To find which of 10 crystals that contain gallium reached a formation energy of -0.176 eV/atom, within 0.030 eV/atom, candidates were calculated singly with PBEsol in Quantum ESPRESSO 7.5. For each candidate, the mean atomic mass was known beforehand:

```
candidate    structure  mean atomic mass (u)
ScAlGaInN4        P2/m                  39.1
AlGa4As4P         Imm2                  63.7
Ga5Sb4N           Imm2                  85.0
Sc3GaO6             R3                  30.1
Sc3Al3Ga2Ru      P-62m                  50.7
AlGa3InAs4P         Cm                  68.2
YGa2N3            Immm                  45.1
YGa2InN4           I-4                  49.9
Ga2In2AsP3        Pmm2                  67.1
YGaInSb3          C2/m                 106.5
```

For crystals that contain gallium, earlier results suggested that a higher mean atomic mass usually meant a higher formation energy, so the search followed that lead.

1. Sc3Al3Ga2Ru was calculated first. Its formation energy came to -0.676 eV/atom.
2. Since the value was below the target, AlGa4As4P was tried next, with a higher mean atomic mass of 63.7 u. The result was -0.356 eV/atom.
3. The last two points, on a straight line, placed the target at a mean atomic mass of about 71.0 u. Among those left, AlGa3InAs4P with 68.2 u came closest. Its result was -0.321 eV/atom.
4. That was too low, so the next candidate had a higher mean atomic mass: Ga5Sb4N, with 85.0 u. It gave -0.030 eV/atom.

That was where the search stopped. Both the earlier results and the guiding rule pointed to a mean atomic mass between 68.2 u and 85.0 u, but none of the remaining candidates sat in that window. AlGa3InAs4P had come closest, at -0.321 eV/atom.